### Adjusting the biaxial strain in the (0001) plane to reach a target volume per atom in SnS2 (CdI2 type)

For SnS2 (CdI2 type), we want to find the biaxial strain in the (0001) plane at which the volume per atom comes to 22.459 Å³, within 0.050 Å³. We answer this with calculations using MACE-MPA-0+D3(BJ) in MACE 0.3.16. The settings available to us are limited to -1.6, -0.8, 0, +0.8 and +1.6 %, so the search has to stay within these values.

The search starts at 0 %, where the result is 22.198 Å³.

The value so far is too low. We know that stretching a crystal usually gives it more volume, so the next setting should lie on the side this points to. We try +1.6 %, which gives 22.650 Å³.

A straight line through the last two runs reaches the target at about +0.92 %. The nearest setting available is +0.8 %, and it gives 22.431 Å³.

That result lies within the tolerance, and we can stop here. The search took three runs.